## The biaxial strain in its plane at which PbSe (single layer) reaches a target band gap

This section searches for the biaxial strain in its plane that brings the band gap of PbSe (single layer) to 1.54 eV, within 0.01 eV. All runs use HSE06 in VASP. Before these calculations, we relax the crystal structures with PBEsol. Our runs are limited to the settings -2, -1, 0, +1 and +2 %.

At +1 %, our first run yields 1.75 eV.

Because the result is too high and one run gives no direction, we add a run at 0 %, which yields 1.68 eV.

A straight line through the last two runs reaches the target at about -2.0 %. The nearest available setting is -2 %, which gives 1.54 eV.

The result falls within the tolerance, so no further run is needed.